Our task is to find the biaxial strain in the (001) plane at which AlBN2 (Cm) has a maximum zone-centre phonon frequency without LO shift of 1112 cm⁻¹, within 1 cm⁻¹. Calculations with PBE, run in VASP 6.6.1, will answer it. We can carry out runs at -1, -0.5, 0, +0.5 and +1 % and at no other settings.

At −1 %, the starting point, the result is 1130 cm⁻¹. An extreme setting was used first, and it produced a value above what we want. The search can only go one way from there. The next run, with 0 %, gives 1120 cm⁻¹. A linear estimate from the last two runs puts the target near +0.80 %. The nearest setting we can use is +1 %, and it gives 1110 cm⁻¹. The target lies between the results at 0 % and +1 %, so we try +0.5 %, which lies between them. It gives 1115 cm⁻¹. The search ends without a match. Of the two neighbouring settings +0.5 % and +1 %, whose results enclose 1112 cm⁻¹, +1 % comes closest with 1110 cm⁻¹, though still outside the tolerance. If we draw a straight line between the two results, it meets the target at about +0.80 %.

For reference, every run from the steps above is collected in the following table, in the order in which it was made.

```
strain (%)  max. phonon at Γ, no LO shift (cm⁻¹)
−1                                          1130
0                                           1120
1                                           1110
0.5                                         1115
```